# How the mean nearest-neighbour distance of OsSi (CsCl type) responds to share of Os replaced by Ru

At which share of Os replaced by Ru does OsSi (CsCl type) have a mean nearest-neighbour distance of 2.5261 Å, to within 0.0010 Å? We address this with PET-OMAD-S calculations in UPET. The set of possible settings was limited to 0, 25, 50, 75 and 100 %.

The starting point is 0 %. It gives 2.5412 Å. Since the first setting lies at one end of the range, a result that is too high leaves only one side open. The search moves to 50 %. This run gives 2.5313 Å.

A linear estimate from the last two points puts the target near 76 %. We run at 75 %, the closest setting available. The result is 2.5254 Å. The result falls within the tolerance. In total, the search took three runs.